Which of 14 crystals that contain silver has a formation energy of −1.78 eV/atom, within 0.09 eV/atom? The formation energy is computed one candidate at a time with PBE+U in VASP 6.6.1. Known mean atomic mass of each candidate:

| candidate | mean atomic mass (u) |
|---|---|
| K2MnAgF6 (Fm-3m) | 35 |
| VAg4OsO6 (C2) | 64 |
| Gd2Al5Ag5 (Pmmm) | 82 |
| MgVAg2F7 (Imma) | 39 |
| CoAg5O4 (Pmn2_1) | 66 |
| MnTl4AgF9 (Pmc2_1) | 77 |
| Mn2Ag2TeO6 (C2/m) | 50 |
| NaNiAg2F6 (P1) | 41 |
| CoAgSbF6 (P4_2nm) | 45 |
| YCr2AgO6 (Pmn2_1) | 40 |
| FeAg2O2F (C2/m) | 54 |
| Na6Fe5Ag2O10 (P1) | 34 |
| Na5Mn3AgO6 (C2/c) | 32 |
| RbCo2Ag7O6 (C2/m) | 66 |

Going by past results for crystals that contain silver, those with a higher mean atomic mass mostly show a higher formation energy, and the candidate is chosen accordingly.

The first candidate is CoAg5O4, with a formation energy of −0.46 eV/atom. Since the value is too high, the next candidate is MgVAg2F7, whose mean atomic mass is lower (39 u). Result: −2.68 eV/atom. A linear estimate from the last two points gives a mean atomic mass of about 50 u. Mn2Ag2TeO6 (50 u) is nearest and gives −1.43 eV/atom. Joining the last two results by a straight line, the target falls at a mean atomic mass of about 47 u. Next is CoAgSbF6, at 45 u: −2.21 eV/atom. Short answer: no hit. If the results so far and the search rule hold, the wanted crystal should have its mean atomic mass between 45 u and 50 u, and the untried candidates all lie outside that range. Closest result: Mn2Ag2TeO6 with −1.43 eV/atom.